### Among films with (100) faces, a crystal with the wanted surface energy

Which of 9 films with (100) faces has a surface energy of 1.1 J/m², within 0.1 J/m²? To answer this, we run PET-OMAD-S+D3(BJ) calculations in UPET 0.3.1, one candidate at a time. Each candidate's mean nearest-neighbour distance is known from earlier calculations. The values are as follows.

```
candidate,crystal structure,film,mean nearest-neighbour distance (Å)
ScGaN2(100),Pmn2_1,10.0 Å,1.935
Sr2Ca2SiGe(100),Pmn2_1,4.9 Å,2.932
GaIn2AsP2(100),Imm2,8.2 Å,2.446
Al2GaP3(100),Imm2,3.9 Å,2.289
Al3Ga2As3P2(100),Imm2,4.0 Å,2.337
AlGa2Sb3(100),I-4m2,8.8 Å,2.629
ZnCdHgTe3(100),Imm2,9.0 Å,2.671
Sr2HfTiO6(100),I4/m,11.2 Å,2.031
In3SbAsP(100),Imm2,8.9 Å,2.603
```

To choose the next candidate, I rely on earlier results for films with (100) faces: those with a larger mean nearest-neighbour distance mostly have a lower surface energy. The search opens with Sr2HfTiO6(100), which gives 1.6 J/m². This is above the target, so we pick a crystal with a larger mean nearest-neighbour distance next: Al3Ga2As3P2(100), with a mean nearest-neighbour distance of 2.337 Å. It gives 0.9 J/m². A straight line through the last two results places the target at a mean nearest-neighbour distance of about 2.250 Å. Of the remaining candidates, Al2GaP3(100) comes closest (2.289 Å), and it gives 1.1 J/m². This matches 1.1 J/m² within the tolerance, so the search ends here after three runs.